Sought: a crystal among 8 crystals that contain fluorine with an effective electron mass of 0.658 mₑ, to within 0.009 mₑ. Calculations use r2SCAN+rVV10 in VASP 6.6.1, one candidate after another. The calculations start from structures already relaxed with r2SCAN+D3(BJ). Each candidate's band gap is known from earlier calculations and appears in the following table.

| candidate | band gap (eV) |
|---|---|
| K2CdCl2F2 (P4/mmm) | 4.031 |
| GeF4 (C2/c) | 6.433 |
| PbF4 (I4/mmm) | 2.538 |
| SnF4 (C2/c) | 3.538 |
| CF4 (C2/c) | 10.347 |
| SiF4 (C2/c) | 8.799 |
| K2CdBr2F2 (P4/mmm) | 3.537 |
| K2CdI2F2 (P4/mmm) | 3.039 |

For crystals that contain fluorine, earlier results show that the effective electron mass is mostly larger when the band gap is larger, so the next candidate is chosen with that in mind.

The search starts with SnF4, which gives 0.440 mₑ. Since the value is too low, SiF4 follows, with its larger band gap of 8.799 eV. The result is 0.620 mₑ. The last two results, joined by a straight line, suggest a band gap of about 9.910 eV. Among the remaining crystals, CF4 at 10.347 eV is closest. It gives 0.666 mₑ. Its result matches the target of 0.658 mₑ within the tolerance, and the search stops after three runs.